A crystal with a chosen mean nearest-neighbour distance among crystals that contain ruthenium

We search 10 crystals that contain ruthenium for one with a mean nearest-neighbour distance of 2.44 Å within 0.01 Å, calculating the mean nearest-neighbour distance with PBE in VASP for one candidate at a time.

The table below lists the mean atomic mass of each candidate, which is known beforehand.

| candidate | mean atomic mass (u) |
|---|---|
| NiPdRu6Si4 (Pm) | 73.7 |
| CoRu (Cmmm) | 80.0 |
| NiCu2Ru (R3m) | 71.7 |
| Y4MgScRu2 (R-3m) | 78.4 |
| GdNiRuSi2 (I-4m2) | 74.6 |
| LiRu2W (Heusler) | 98.2 |
| Ni2Ru2SiGe (P3m1) | 70.0 |
| TiRu4Mo3 (Cmmm) | 92.5 |
| LaRu2Ge2 (I4/mmm) | 97.3 |
| Ta3Al3Ru2 (Pmm2) | 103.2 |

Among crystals that contain ruthenium, a higher mean atomic mass mostly goes with a larger mean nearest-neighbour distance in earlier results. We use this trend to choose the next candidate.

We start with CoRu, whose mean nearest-neighbour distance comes out at 2.55 Å. Since the result is too high, the next candidate has a lower mean atomic mass. For NiCu2Ru (71.7 u), we obtain 2.55 Å. The value exceeds the target, and we choose Ni2Ru2SiGe, whose mean atomic mass is lower at 70.0 u. It gives 2.45 Å. This crystal meets the requirement, and no further candidates need checking.